This search determines the share of Cd replaced by Zn that brings the lattice parameter a of HgCdTe2 (P3m1) to 7.6866 Å, within 0.0100 Å. Calculations use PET-OMAD-S and are performed in UPET. Runs are available only at the following settings: 0, 25, 50, 75 and 100 %.

At 50 %, the calculated value is 7.8292 Å. The value is too high, and the direction of change is not yet known. A second run at 100 % gives 7.6825 Å. The search is terminated: the tolerance is satisfied after two runs.